Search for a target minimum direct gap among films with (001) faces

Which of 12 films with (001) faces has a minimum direct gap of 2.811 eV, within 0.100 eV? To answer this, the minimum direct gap is calculated for one candidate at a time with PBE in CP2K 2026.2. Known from earlier calculations, the mean nearest-neighbour distance of the candidates is as follows.

| candidate | crystal structure | film | mean nearest-neighbour distance (Å) |
|---|---|---|---|
| PbSe(001) | rock salt | 18.3 Å | 2.931 |
| HfGeO4(001) | I4_1/a | 10.4 Å | 1.851 |
| Ti3Se2O4(001) | – | 7 Å, Se at the surface | 2.046 |
| SrCa2O3(001) | – | 14 Å, Sr at the surface | 2.389 |
| TiO2(001) | C2/m | 12.5 Å | 1.866 |
| Ag4WO4(001) | I4/mmm | 9.7 Å | 2.119 |
| HfO2(001) | – | 8 Å, O at the surface | 1.981 |
| TiGe2O6(001) | C2 | 5.9 Å | 1.718 |
| ScAlO3(001) | Pnma | 5.0 Å | 1.889 |
| Ti3S2O4(001) | – | 7 Å, S at the surface | 2.019 |
| Sc2AlN3(001) | Immm | 18.3 Å | 2.107 |
| SrO(001) | rock salt | 13.0 Å | 2.553 |

Previous results show a trend within films with (001) faces: a larger mean nearest-neighbour distance mostly goes with a smaller minimum direct gap. The search uses this to choose.

The first candidate is SrCa2O3(001), with a calculated minimum direct gap of 2.180 eV. A smaller mean nearest-neighbour distance is needed after this low result, and Ag4WO4(001), at 2.119 Å, is calculated next, giving 1.411 eV. The result for Ag4WO4(001) moved away from the target, against the rule of thumb, so the mean nearest-neighbour distance is not all that determines the outcome. The search continues. A smaller mean nearest-neighbour distance is needed after this low result, and TiGe2O6(001), at 1.718 Å, is calculated next, giving 2.763 eV. With this value inside the tolerance, the search is complete after three runs.